We sought the strain along [010] under uniaxial stress at which the maximum zone-centre phonon frequency without LO shift of Si3Ge2 (C2/m) reaches 490.2 cm⁻¹ to within 0.6 cm⁻¹, using PET-OMat-S calculations in UPET. Runs are available at -3, -2, -1 and 0 % and at no other settings.

An initial calculation at -2 % returned 494.0 cm⁻¹.

The value is too high, and one point alone does not indicate the direction of the trend. A second run at -1 % gave 491.4 cm⁻¹.

The last step moved in the right direction but not far enough, so the next calculation was made further on, at 0 %. It gave 488.6 cm⁻¹.

Although the target of 490.2 cm⁻¹ is bracketed by the results for -1 % and 0 %, two neighbouring settings, neither lies within the tolerance, so the search stops without a match. The closest result is 491.4 cm⁻¹, obtained with -1 %. Interpolating linearly, the target would be reached at roughly -0.6 %.

The table below lists all runs described above in the order in which they were carried out.

```
strain (%)  max. phonon at Γ, no LO shift (cm⁻¹)
-2                                         494.0
-1                                         491.4
0                                          488.6
```